### Strain along [11-20] under uniaxial stress required for a target mean nearest-neighbour distance of ScGaO3 (R3c)

At which strain along [11-20] under uniaxial stress does the mean nearest-neighbour distance of ScGaO3 (R3c) reach 1.9616 Å, within 0.0004 Å? Calculations with PET-OMAD-S in UPET answer this. Settings other than -1.6, -0.8, 0, +0.8 and +1.6 % are not available.

Starting at 0 % gives 1.9597 Å. The current value is too low. It is known that stretching a crystal usually moves its atoms apart, so the search moves to +0.8 % and obtains 1.9607 Å.

A linear estimate from the last two runs puts the target near +1.52 %. The closest setting available is +1.6 %, which gives 1.9618 Å. The result is within the tolerance, so the search stops here, after three runs.